Which biaxial strain in the (0001) plane gives AlN (wurtzite) the desired electronic permittivity

Target: an electronic permittivity of 4.566 for AlN (wurtzite), within 0.005. Setting: biaxial strain in the (0001) plane. Method: PBEsol in VASP 6.6.1. Calculations are available only at -2, -1, 0, +1 and +2 %.

The search begins at -2 %, with a result of 4.527.

The search began at an end of the available settings. That result falls short of the target. The next candidate is -1 %, on the only side left. It yields 4.542.

A straight line through the last two runs reaches the target at about +0.6 %. The nearest available setting is +1 %. It gives 4.589.

A straight line through the last two points meets the target near 0.0 %. We take 0 %, the nearest setting, which gives 4.563.

The tolerance is met, and the search ends here.